**Pressure as a means to set the volume per atom of ZrHfO4 (Cmmm)**

At which pressure does the volume per atom of ZrHfO4 (Cmmm) come to 11.802 Å³, within 0.030 Å³? This is answered with LDA in Quantum ESPRESSO. Runs are available only at 0, 4, 8 and 12 GPa.

The first run, at 0 GPa, gives 12.173 Å³.

The result so far is too high. Since pressure lowers the volume per atom, the next setting is 8 GPa. It gives 11.787 Å³.

This lies close enough to the target of 11.802 Å³. The search stops after two runs.

Between the runs, an interpolation gives 7.69 GPa as the setting for exactly 11.802 Å³.